Here the search runs over 10 films with (010) faces, seeking an ionisation energy of 4.70 eV within 0.03 eV. We compute one candidate at a time, with PBEsol in GPAW with local orbitals. The band gap of each candidate is known from earlier calculations and is listed below.

```
candidate	crystal structure	film	band gap (eV)
Bi2Sb2Te5Se(010)	Cm	8.6 Å	0.36
TiSiN2O(010)	Cc	5.8 Å	1.91
Pb3SeS2(010)	Immm	12.0 Å	1.06
In3Sb2As(010)	Imm2	6.8 Å	0.26
GeSnN2(010)	Ima2	7.7 Å	1.20
BiSbTe4(010)	C2/m	4.6 Å	0.40
SiGeO4(010)	Pc	21.2 Å	3.07
Ga3SbAs2(010)	Imm2	12.4 Å	0.56
AlGa2SbAs2(010)	Imm2	10.3 Å	0.51
Sn2PbO3(010)	P2_1/m	7.9 Å	0.93
```

We choose with a rule drawn from earlier results for films with (010) faces: a larger band gap mostly means a higher ionisation energy.

We calculate Bi2Sb2Te5Se(010) first and obtain 4.49 eV.

Since this falls short, we choose a candidate with a larger band gap, namely AlGa2SbAs2(010) (0.51 eV). Its result is 4.68 eV.

Since the result lies within the tolerance, this is the crystal sought and no further candidates need checking.